## Finding the pressure that gives Ni2AuIr (Pmmm) a chosen lattice parameter c

The pressure is adjusted until the lattice parameter c of Ni2AuIr (Pmmm) lies within 0.002 Å of 5.538 Å. Each run uses PBE as implemented in VASP. The available runs cover the settings 0, 1.5, 3 and 4.5 GPa. No other setting can be run.

A first calculation is made at 0 GPa. It yields 5.581 Å. The last result was too high. The correction follows from the fact that pressure usually shortens the lattice parameters. The next run was made at 3 GPa. This gave 5.551 Å. A linear estimate from the last two results points to about 4.3 GPa. The run at 4.5 GPa, the closest available setting, gives 5.538 Å. The result meets the target of 5.538 Å within the tolerance. No further run is needed, and the search ends after three runs.